The goal is a minimum direct gap of 0.925 eV for CuAgO (Cmcm), within 0.008 eV. The setting varied is the biaxial strain in the (100) plane. Calculations use PBE+D3(BJ) in SIESTA 5.4.2. The calculations start from structures that had already been relaxed with PBEsol. The available settings are limited to -3, -1.5, 0, +1.5 and +3 %.

At +3 %, the first run gives 1.083 eV.

With +1.5 %, the second run gives 1.040 eV. It is chosen because the first run, made at the end of the range, gave a value that is too high. Only one side of the range was left to search.

The linear estimate through the two latest points is -2.5 %. Rounded to an available setting, this is -3 %. The calculation there gives 0.920 eV.

This value lies within the tolerance. The search is complete after three runs.